This section determines the pressure required for Si5GeN8 (R-3m) to reach a lattice parameter a of 5.6372 Å within 0.0020 Å. All runs were performed in tblite at the GFN1-xTB level. Calculations are available only at 0, 1.5, 3 and 6 GPa.

The first run, at 0 GPa, gave 5.6488 Å. It is known that pressure usually shortens the lattice parameters. Because the current value is too high, 3 GPa was chosen next, and it yielded 5.6250 Å.

A linear estimate from the last two results places the target near 1.5 GPa. The closest available setting is 1.5 GPa, which gave 5.6367 Å. With this result inside the tolerance, the search was concluded after three runs.